The question here is at which strain along [001] under uniaxial stress the mean nearest-neighbour distance of RbGeI2Br (Cm) reaches 2.874 Å, within 0.001 Å. We answer it with calculations using PBEsol in GPAW. Results can be looked up for the settings 0, +1.2, +2.4 and +3.6 %, but not for any intermediate setting.

A first calculation at 0 % yields 2.879 Å. The first run was made at an extreme setting, and the result was above the target. Only one side of the range is left to try. With +1.2 % the value is 2.874 Å. This meets the target within the tolerance. In total the search took two runs.